The target is a pressure of -8 GPa for Ru (Pm-3m), with a tolerance of 2 GPa. The volume per atom is varied between runs, each calculated with LDA in the unnamed plane-wave code. At settings other than 14.365, 14.965, 15.562, 16.161 and 16.759 Å³, no runs could be done.

Starting at 14.965 Å³, one obtains 0 GPa.

It is known that a smaller volume means a higher pressure. With the current value too high, the search therefore moves to 15.562 Å³, where the result is -9 GPa.

This lies within the tolerance, and the search ends after two runs.